The question is which of 13 crystals of three elements has a band gap of 1.477 eV, within 0.200 eV. It is answered by calculating the band gap of the candidates one by one, with r2SCAN0 in VASP. The crystal structures used here had been relaxed beforehand with a different method, r2SCAN. Each candidate has a known mean atomic mass, and these values are listed in the following table.

```
candidate            mean atomic mass (u)
TlPbBr3 (Pnma)                     130.26
In2BN3 (P3m1)                       47.08
HfSiC2 (P3m1)                       57.65
Sc3AlO6 (R-3)                       25.78
LiNbO3 (R3c)                        29.57
TiSiC2 (P3m1)                       24.99
TiSnO4 (Pnc2)                       38.43
AlGa2Sb3 (I-4m2)                    88.62
NiSnO3 (R-3)                        45.08
InAgSe2 (I-42d)                     95.16
AlIn2N3 (C2/m)                      49.77
SrAl2As2 (P6_3/mmc)                 58.29
AlGa2P3 (I-4m2)                     43.23
```

In earlier results for crystals of three elements, crystals with a higher mean atomic mass mostly showed a smaller band gap. Candidates are therefore picked with this trend in mind. First, AlIn2N3 is calculated, and a value of 2.850 eV is found. The result lies above the target. For this reason SrAl2As2 is taken next, as its mean atomic mass is higher (58.29 u). A value of 1.476 eV is obtained. With this crystal the target is reached, so no further candidates need to be calculated.